Searching over the biaxial strain in the (11-20) plane for a wanted band gap of MgTi2GeO6 (R3)

Our goal is a band gap of 1.581 eV for MgTi2GeO6 (R3), within 0.010 eV, and the setting we can change is the biaxial strain in the (11-20) plane. We find it by running PBEsol calculations in Quantum ESPRESSO. We cannot choose any setting we like here. The only ones we can run are -3, -1.5, 0, +1.5 and +3 %.

We begin at 0 %. This first run gives 1.553 eV. The value is below the target. With only one result, we do not yet know which direction raises it, so we try +1.5 % next and get 1.564 eV.

A linear estimate from the last two runs puts the target at about +3.8 %. The nearest setting we can use is +3 %, which gives 1.612 eV. Between +1.5 % and +3 % there is no further setting to try, and the target of 1.581 eV falls between their results. Since neither lies within the tolerance, no setting matches. Of the two, +1.5 % comes closest, giving 1.564 eV. Joining the two results by a straight line, we would reach the target at about +2.0 %.

The table below lists every run described above, in the order in which it was made.

```
strain (%)  band gap (eV)
0                   1.553
1.5                 1.564
3                   1.612
```